The biaxial strain in the (001) plane at which the maximum atomic spin moment of MnZn3 (P4/mmm) reaches 2.733 μB, within 0.007 μB, is determined from calculations with PBEsol in VASP 6.6.1. Runs can be carried out at -0.8, 0, +0.8 and +1.6 % and at no other settings.

The first calculation, at 0 %, gives 2.690 μB. With the value too low and the direction of change not yet known, a second setting, +1.6 %, is tried. This gives 2.778 μB. A straight line through the last two results reaches the target at about +0.78 %. The nearest available setting, +0.8 %, gives 2.736 μB. At +0.8 %, the value of 2.736 μB meets the target of 2.733 μB, after three runs in total.

For reference, the full sequence of runs is provided in the table that follows.

\begin{tabular}{lr}
\hline
strain (\%) & max. spin moment of an atom (μB) \\
\hline
0 & 2.690 \\
1.6 & 2.778 \\
0.8 & 2.736 \\
\hline
\end{tabular}